### SiSn (Pmma): setting the lattice parameter b by share of Si replaced by Ga

Calculations in CP2K 2026.2 with PBE are used here. They should find the share of Si replaced by Ga at which SiSn (Pmma) reaches a lattice parameter b of 4.3919 Å, within 0.0040 Å. Each run must use one of the listed settings. These are 0, 6.25, 12.5 and 25 %.

At 12.5 %, the first run gives 4.3594 Å.

That is too low. One run does not show which way to go. So a second run follows at 6.25 %. It gives 4.3280 Å.

By a straight line through the last two points, the target lies at about 19.0 %. The run at 25 %, the nearest setting, gives 4.3903 Å.

This is within the tolerance. The search ends.